We look for the thickness of a film with (11-20) faces at which the band gap of Cd2Hg2Te3Se (R3m) reaches 1.5 eV, within 0.1 eV, and answer this with PBE calculations in the unnamed code. At present the workflow accepts just the settings 4.6, 6.9, 9.3 and 11.6 Å.

Our first run uses 11.6 Å and returns 0.6 eV. At the outermost setting the first run gives a value that is too low. The remaining candidates all lie on one side, and the next run, with 6.9 Å, gives 1.0 eV. Still short of the target, we push further to 4.6 Å, which gives 1.5 eV. This falls within the tolerance, which completes the search in three runs.